Finding the strain along [100] under uniaxial stress that gives Sr2TiMnO6 (P4/mmm) the wanted volume per atom

To find out at which strain along [100] under uniaxial stress the volume per atom of Sr2TiMnO6 (P4/mmm) equals 11.61 Å³ within 0.01 Å³, a series of PBEsol runs was made in CP2K. Keep in mind that results exist only at -1, 0, +1 and +2 %.

Starting at +1 %, we get 11.54 Å³. So far the result is too low. We know that stretching a crystal usually gives it more volume, so the search moves to +2 %. That run gives 11.61 Å³. This is close enough to the target of 11.61 Å³, and the search ends after two runs.